The aim is to find the pressure that brings the lattice parameter a of TiWO4 (Cmmm) to 6.593 Å, to within 0.003 Å. Calculations use PBEsol in the unnamed code. We can run at 0, 2, 4, 6 and 8 GPa only.

First, at 0 GPa: 6.622 Å.
The value so far is too high. Since pressure usually shortens the lattice parameters, the next run uses 2 GPa, which gives 6.606 Å.
The linear estimate from the last two runs is about 3.6 GPa. At 4 GPa, the nearest setting available, the result is 6.592 Å.
The target of 6.593 Å is thus met within the tolerance after three runs.